This section determines the pressure at which NaScO2 (I4_1/amd) has a mean nearest-neighbour distance of 2.1057 Å, to within 0.0009 Å, using PBEsol calculations in VASP. Only a fixed set of settings could be run, namely 0, 1.5, 3, 4.5 and 6 GPa.

My first calculation was made at 0 GPa and gave 2.1151 Å.

It is known that pressure usually brings the atoms closer together. Because the current value was too high, this pointed to 1.5 GPa as the next setting, and the run there gave 2.1101 Å.

The last two runs, joined by a straight line, point to about 2.8 GPa. I therefore calculated at 3 GPa and obtained 2.1053 Å.

This is within the tolerance, so the search ended there after three runs.